I wanted to know at which strain along [0001] under uniaxial stress the density of MgZnCdO3 (P3m1) would come to 4.944 g/cm³, within 0.005 g/cm³. This was worked out with PBE calculations in VASP. We were able to run the calculations at 0, +1.5, +3 and +4.5 % and at no other settings.

At 0 %, the first calculation gave 5.036 g/cm³.

At this point the value was too high. From physics, stretching a crystal usually lowers its density. Following this, +1.5 % was run next and gave 5.006 g/cm³.

A linear estimate from the last two runs put the target at about +4.6 %. The closest setting available was +4.5 %, and the run there gave 4.944 g/cm³.

This result was close enough to the target of 4.944 g/cm³, and the search was stopped after three runs.